The task is to find which of 12 crystals of space group Pmm2 has a formation energy of -0.986 eV/atom, within 0.040 eV/atom. The formation energy is calculated for one candidate at a time, with r2SCAN in GPAW.

The mean atomic mass is already known for every candidate and is listed below:

| candidate | mean atomic mass (u) |
|---|---|
| CoRu3 | 90.5 |
| CoPtW2 | 155.4 |
| Cd2Ge2Te2SeS | 92.0 |
| AgPtW2 | 167.7 |
| Ga2In2Te3Se | 103.9 |
| Nb4AsP3 | 67.4 |
| ZrTi2WSi4 | 60.4 |
| RhRu3 | 101.5 |
| MgSnS2 | 51.8 |
| GaCu6Bi | 82.5 |
| CuAg5Sn2 | 105.0 |
| IrRu3 | 123.9 |

Within crystals of space group Pmm2, those with a higher mean atomic mass have in earlier results mostly shown a higher formation energy, so the mean atomic mass serves as a guide when choosing among the candidates.

1. CuAg5Sn2 is calculated first, and its formation energy is 0.058 eV/atom.
2. The value is too high. A lower mean atomic mass should help, so we take MgSnS2, whose mean atomic mass is 51.8 u, and obtain -0.977 eV/atom.

The search is thus finished after two runs, since this crystal is the one we set out to find.